Here are 10 crystals of space group Pm. We want one whose minimum direct gap comes to 0.9 eV, within 0.1 eV. Candidates are calculated one after another with LAK in VASP 6.6.1. A separate method, PBE, was used to relax the structures first.

The mean atomic mass of each candidate is known in advance, as the table shows:

```
candidate  mean atomic mass (u)
CaZn3O4                   37.53
Ge2TeS                    76.23
HfTiSi2O8                 34.21
Si5GeN8                   23.22
V3Sb3N8                   45.01
Ga3In4BN8                 49.46
GaAl3N4                   25.84
Ta3NbO10                  56.84
HfWO5                     63.19
V3Bi3N8                   63.70
```

The choice of candidates draws on a trend seen in crystals of space group Pm. There, a higher mean atomic mass mostly goes with a smaller minimum direct gap.

The first candidate is HfTiSi2O8. Its minimum direct gap comes out at 2.3 eV. This is above the target. A candidate with a higher mean atomic mass should help, and Ga3In4BN8 has one, at 49.46 u. Its result is 0.9 eV. This crystal is the one the search was looking for.